### Pressure as a control on the density of TaNb3O8 (C222)

The target is a density of 7.208 g/cm³ for TaNb3O8 (C222), within 0.050 g/cm³. We calculate with r2SCAN in VASP to locate the pressure that gives it. Runs are available at 0, 4, 8 and 16 GPa and at no other setting.

The search begins at 0 GPa, which gives 6.800 g/cm³.
With the value too low, the study turns to the side that the physics favours, because pressure raises the density. It runs 8 GPa and obtains 7.107 g/cm³.
Since the last step goes the right way but stops short, we move on to 16 GPa and get 7.372 g/cm³.
Between 8 GPa and 16 GPa, two adjacent settings, the result passes through 7.208 g/cm³. Neither setting comes within the tolerance, and the search ends here. 8 GPa lies closest with 7.107 g/cm³. A straight line through both results meets the target at about 11.0 GPa.